This search targets a density of 11.473 g/cm³ (within 0.006 g/cm³) for Ir3WO8 (C2/m) by varying the biaxial strain in the (100) plane. All runs use PBEsol in Quantum ESPRESSO 7.5. Calculations were feasible at -1.5, -0.75, 0, +0.75 and +1.5 % and at no other setting.

My first run, at +1.5 %, gives 11.350 g/cm³.

At this point my result was too low. It is known that stretching a crystal usually lowers its density, so the next setting I chose was +0.75 %, and it yielded 11.373 g/cm³.

The last step helped but did not go far enough. A run further on, at 0 %, yields 11.401 g/cm³.

Following a straight line through the last two runs, the target should lie near −1.93 %. The nearest available setting, −1.5 %, gives 11.471 g/cm³.

The result agrees with 11.473 g/cm³ within the tolerance, which concluded the search. In total I made four runs.